My goal was an entropy at 298 K of 16.26 J/(K·mol of atoms) for BP (zinc blende), within 0.60 J/(K·mol of atoms), by adjusting the share of B replaced by Al. I did the calculations in Quantum ESPRESSO at the PBEsol level. The settings available to me are 0, 25, 50, 75 and 100 %, and nothing in between.

I began with 75 %, which gave 18.73 J/(K·mol of atoms).

Since the value was too high and one run says nothing about the direction, I checked 25 % too and found 13.46 J/(K·mol of atoms).

The last two runs, joined by a straight line, point to about 52 %. I went with 50 %, the closest I could do, which gave 16.23 J/(K·mol of atoms).

This meets the target of 16.26 J/(K·mol of atoms) within the tolerance, and I ended the search after three runs.

The table below collects the runs described above, in the order in which I made them.

```
share replaced (%)  entropy at 298 K (J/(K·mol of atoms))
75                                                  18.73
25                                                  13.46
50                                                  16.23
```